### Tuning the minimum direct gap of GeSn2N4 (P2_1/m) through the biaxial strain in the (001) plane

This section searches for the biaxial strain in the (001) plane at which GeSn2N4 (P2_1/m) has a minimum direct gap of 0.21 eV, within 0.01 eV. The runs use PBE in Quantum ESPRESSO. The data set covers 0, +1, +2 and +3 % and no intermediate settings.

At 0 %, the starting run gives 0.38 eV. With the first run at an extreme setting and a result above the target, there is no room to go further out. The search continues with +2 % and obtains 0.28 eV. A linear estimate from the previous two runs gives about +3.4 %. Next comes +3 %, the nearest available setting, with 0.21 eV. Since this lies within the tolerance of the target, no further runs are needed.